Which of 16 crystals that contain indium reaches a minimum direct gap of 1.518 eV, within 0.070 eV? To answer this, the minimum direct gap is computed with PW91 in FLEUR for one candidate at a time. A prior relaxation with PBE provided the crystal structures on which these calculations are based.

Already known for every candidate, the mean atomic mass is given in the following table.

| candidate | structure | mean atomic mass (u) |
|---|---|---|
| Sc2Al3In3N8 | Cmm2 | 39 |
| In2O3 | C2/m | 56 |
| In2O3 | Ia-3 | 56 |
| AlIn3Cd2O8 | R-3m | 52 |
| Sc3InN4 | R-3m | 38 |
| Sc3InO6 | R3 | 35 |
| Na2LiInP2 | P-4m2 | 38 |
| ScInN2 | P3m1 | 47 |
| ScInN2 | P-4m2 | 47 |
| Al2InP2N | I-4m2 | 41 |
| AlGa3In2N6 | Cm | 46 |
| InAlN2 | I-42d | 42 |
| In2O3 | P-3m1 | 56 |
| Sc2Al2InN5 | C2/m | 33 |
| InP | wurtzite | 73 |
| AlInO3 | R3c | 38 |

The choice is guided by earlier results for crystals that contain indium, where the minimum direct gap is mostly smaller when the mean atomic mass is higher.

Beginning with In2O3 (C2/m), the workflow obtains a minimum direct gap of 0.772 eV. The result falls short of the target, so the search moves to ScInN2 (P3m1), whose mean atomic mass of 47 u is lower. It gives 1.374 eV. Following a straight line through the previous two results, the target should lie at a mean atomic mass near 45 u. Of the crystals not yet calculated, AlGa3In2N6 (46 u) is closest, giving 0.997 eV. Here the rule of thumb fails: AlGa3In2N6 moves the result away from the target, showing that the mean atomic mass alone does not determine it. The workflow continues with another candidate. With the last result too low, Sc2Al3In3N8 is chosen next for its lower mean atomic mass of 39 u. Its calculation gives 1.561 eV. This crystal satisfies the target within the tolerance, which ends the search after four runs.